## GaInP2 (P-4m2): adjusting biaxial strain in the (001) plane to reach a required mean nearest-neighbour distance

In this example, runs with LDA in GPAW are made at different settings of biaxial strain in the (001) plane until the mean nearest-neighbour distance of GaInP2 (P-4m2) lies within 0.001 Å of 2.414 Å. For this question, the available settings are 0, +0.8, +1.6 and +2.4 % only.

The first run, at 0 %, gives 2.407 Å. So far the value is too low. It is known that stretching a crystal usually moves its atoms apart. The search therefore moves to +0.8 %, with the result 2.414 Å. The result lies within the tolerance of the target value, and the search stops after two runs.